Which of 12 crystals of three elements has an elastic constant C13 of 112 GPa, within 5 GPa? Candidates are calculated one after another with PBEsol, run in the unnamed plane-wave code. Values of volume per atom from earlier calculations are given for each candidate in the table below.

| candidate | volume per atom (Å³) |
|---|---|
| In2SbP (P3m1) | 29.8 |
| Nb2RuMo (P4/mmm) | 15.9 |
| Zr3HfN4 (I4/mmm) | 11.7 |
| InAuTe2 (I-42d) | 32.6 |
| Fe2Co3Ge (P-3m1) | 11.2 |
| SrVBi2 (I4/mmm) | 29.0 |
| YMnGa (P4/nmm) | 18.9 |
| HgZnTe2 (P6_3mc) | 31.1 |
| TiTaRe2 (P4mm) | 15.4 |
| ThSO (P4/nmm) | 17.3 |
| AlCuAg2 (P3m1) | 15.1 |
| HfNbN (P4/nmm) | 13.8 |

The choice was guided by earlier results for crystals of three elements: where the volume per atom is larger, the elastic constant C13 is mostly lower.

The first candidate is Fe2Co3Ge, with an elastic constant C13 of 123 GPa. Too high. Next comes HfNbN, whose volume per atom is larger (13.8 Å³). Result: 146 GPa. Contrary to the rule of thumb, the value for HfNbN lies further from the target. Evidently more than the volume per atom matters. The search proceeds. To bring the result down, YMnGa is calculated next, with a larger volume per atom of 18.9 Å³. It gives 69 GPa. Linear estimate: a volume per atom of about 16.1 Å³. Nearest remaining candidate: Nb2RuMo, at 15.9 Å³. Result: 150 GPa. A straight line through the last two results puts the target at a volume per atom of about 17.3 Å³. Of those left, ThSO comes nearest (17.3 Å³) and gives 109 GPa. This crystal matches the target, so the search is stopped. Total: five runs.